The aim is to find the biaxial strain in the (001) plane at which the mean nearest-neighbour distance of Pt2Ru2Si3Ge (Pm) reaches 2.4035 Å, within 0.0020 Å. This is determined by calculations with r2SCAN in VASP. Calculations are available only at the following settings: -3, -1.5, 0, +1.5 and +3 %.

The search begins at 0 %, where the result is 2.4246 Å. With the value too high, the relation that stretching a crystal usually moves its atoms apart determines the side on which to continue. The run at -1.5 % returns 2.4136 Å. From the last two points, a linear estimate puts the target at roughly -2.9 %. Using -3 %, the nearest available setting, the calculation gives 2.4027 Å. This result is within the tolerance, and the search ends after three runs.